### The share of P replaced by As needed for a chosen band gap in AlInP2 (P-4m2)

The question is at which share of P replaced by As the band gap of AlInP2 (P-4m2) reaches 0.6 eV, within 0.1 eV. We answer it with PBEsol calculations in VASP. Any run has to use one of 0, 25, 50, 75 and 100 %. Settings in between are not available.

Run one, at 25 %: 1.3 eV. That is too high. One run does not tell us which way to go, so we try 75 % next and get 0.8 eV. Fit a straight line to the last two results and the target lands at roughly 95 %. At 100 %, the nearest setting, we get 0.6 eV. That is within the tolerance, so the search stops here.